Among films that contain selenium: a crystal with a specified electron affinity

One candidate at a time, the electron affinity of 12 films that contain selenium is calculated with revTPSS in VASP 6.6.1 until one comes to 4.638 eV within 0.060 eV. All structures were relaxed with PBE before these calculations.

Earlier calculations supply the band gap for the candidates, tabulated here.

| candidate | crystal structure | film | band gap (eV) |
|---|---|---|---|
| GeSe2(100) | Fdd2 | 9.8 Å | 1.29 |
| Y2Al2SeO5(11-20) | – | 11 Å, Se at the surface | 2.79 |
| Si5Se2O8(0001) | – | 9 Å, Se at the surface | 2.64 |
| Cd2SeS(11-20) | P3m1 | 8.6 Å | 1.85 |
| Cd3TeSeS(100) | Imm2 | 8.9 Å | 1.32 |
| PbSe(110) | rock salt | 11.0 Å | 0.20 |
| Li4SeS(11-20) | R-3m | 8.3 Å | 3.58 |
| Lu2Sc2SeO5(001) | – | 12 Å, Se at the surface | 0.53 |
| CdPbTeSe(11-20) | R3m | 8.7 Å | 1.78 |
| In2CdSe4(101) | I-42m | 10.6 Å | 1.20 |
| ZnHg4Se5(11-20) | R3m | 8.7 Å | 0.85 |
| Mg2SeS(11-20) | P3m1 | 10.4 Å | 3.31 |

Among films that contain selenium, a larger band gap has mostly gone with a smaller electron affinity in earlier results. The choice follows this.

First comes Cd2SeS(11-20). Its electron affinity is 4.187 eV. The result falls short, so a smaller band gap is tried: In2CdSe4(101), at 1.20 eV, gives 4.672 eV. This crystal is the one sought, and the search ends.